The aim is to find the pressure at which the lattice parameter a of MgCdHF3 (Cmcm) reaches 6.7362 Å, within 0.0100 Å. This is determined by calculations with PBEsol in SIESTA. Runs can be carried out at 0, 3, 6, 9 and 12 GPa only.

Starting at 0 GPa, the value obtained is 6.9210 Å. With the value too high, the relation that pressure usually shortens the lattice parameters determines the side on which to continue. The run at 3 GPa returns 6.8482 Å. From the last two points, a linear estimate puts the target at roughly 7.6 GPa. Using 9 GPa, the nearest available setting, the calculation gives 6.7365 Å. This is sufficiently close to 6.7362 Å, and the search concludes at this point.